## Finding the biaxial strain in the (010) plane that gives TaNb3Bi2As2 (Cm) a chosen volume per atom

Suppose we need the volume per atom of TaNb3Bi2As2 (Cm) to be 19.72 Å³, within 0.04 Å³. We find the biaxial strain in the (010) plane that achieves this by calculating with PET-OMat-S in UPET at one setting after another. The available settings are -4.5, -3, -1.5 and 0 %. Any answer therefore has to be one of these values.

At 0 %, the starting point, the calculation yields 20.57 Å³.
The result so far is too high. Since stretching a crystal usually gives it more volume, the next setting should lie on the side that corrects this, so we ran -1.5 %, which gave 20.28 Å³.
From a linear estimate based on the last two runs, about -4.4 % should reach the target. The closest setting available is -4.5 %, giving 19.72 Å³.
That is close enough to the target of 19.72 Å³, and no further runs were needed. In total the search took three runs.